### Pressure as a control on the band gap of Zn2Al2O5 (P6_3/mmc)

Calculations with HSE06 in VASP 6.6.1 are used to determine the pressure at which Zn2Al2O5 (P6_3/mmc) has a band gap of 3.97 eV, to within 0.01 eV. Structural relaxation had been carried out beforehand with PBEsol, and these structures were used without change. Calculations are available only at the following settings: 0, 4, 8 and 12 GPa.

The first run, at 0 GPa, gives 3.88 eV. Starting from an end setting, the search obtained a value below the target, so only settings on the opposite side remain under consideration. Of these, 4 GPa is taken next and gives 3.97 eV. With the result now inside the tolerance, the search ends. It required two runs in all.